### Finding the pressure at which TiWTe3Se (P3m1) reaches a chosen minimum optical phonon frequency

Using VASP 6.6.1 with rev-vdW-DF2, several runs were made to find the pressure at which TiWTe3Se (P3m1) has a minimum optical phonon frequency of 27.89 cm⁻¹, allowing a difference of 0.40 cm⁻¹. Only a fixed set of settings is available for the runs, namely 0, 1, 2 and 3 GPa.

The first run, at 0 GPa, gives 21.55 cm⁻¹. Since the first result was too low and it came from the setting at the very end of the range, the search had to move in the only direction left. This led to 1 GPa, which gave 25.40 cm⁻¹. From the last two runs, a straight line would reach the target near 1.6 GPa. Since the nearest available setting is 2 GPa, the next run uses it and gives 27.75 cm⁻¹. This result is close enough to the target of 27.89 cm⁻¹, and the search stops after three runs.

The following table gathers every run from this section, listed in the order they were made.

| pressure (GPa) | min. optical phonon at Γ (cm⁻¹) |
|---|---|
| 0 | 21.55 |
| 1 | 25.40 |
| 2 | 27.75 |